The biaxial strain in the (010) plane required for a chosen density in GaInS3 (Cm)

In this exercise, the biaxial strain in the (010) plane is varied until the density of GaInS3 (Cm) equals 4.62 g/cm³ within 0.01 g/cm³. The values are calculated with LDA using VASP. The search is restricted to the settings at which runs can be performed, namely -0.75, 0, +0.75 and +1.5 %.

The calculation at 0 %, our starting point, gives 4.57 g/cm³.

We know from physics that stretching a crystal usually lowers its density. With the present value too low, the appropriate next setting is -0.75 %, and the calculation there gives 4.62 g/cm³.

This lies within the tolerance of the target, and the search ends here after two runs.